Goal: find, among 11 crystals of space group Cmcm, one with a volume per atom of 21.782 Å³ (±1.000 Å³). Each candidate is calculated in turn with PBE in CP2K 2026.2. Each candidate's mean atomic mass is known in advance:

| candidate | mean atomic mass (u) |
|---|---|
| Au2PbSb2 | 168.9 |
| AgCl | 71.7 |
| K2AgBi | 98.8 |
| CaIrS2O | 62.5 |
| WO2 | 71.9 |
| NaClO4 | 20.4 |
| BaGe | 105.0 |
| LaNiSi2 | 63.4 |
| CsCu2Br3 | 83.3 |
| Cr2WB3 | 53.4 |
| VPO4 | 24.3 |

Earlier results for crystals of space group Cmcm show that a higher mean atomic mass mostly goes with a larger volume per atom, which guides the choice here.

NaClO4 goes first and gives a volume per atom of 14.889 Å³. Too low. A higher mean atomic mass should help, so the next candidate is CaIrS2O, with a mean atomic mass of 62.5 u. It gives 16.647 Å³. As the value fell short of the target, CsCu2Br3, whose mean atomic mass is higher at 83.3 u, was calculated next and gave 33.102 Å³. Joining the last two results by a straight line, the target falls at a mean atomic mass of about 69.0 u. Next is AgCl, at 71.7 u: 21.399 Å³. That is the one, so no further candidates need to be checked.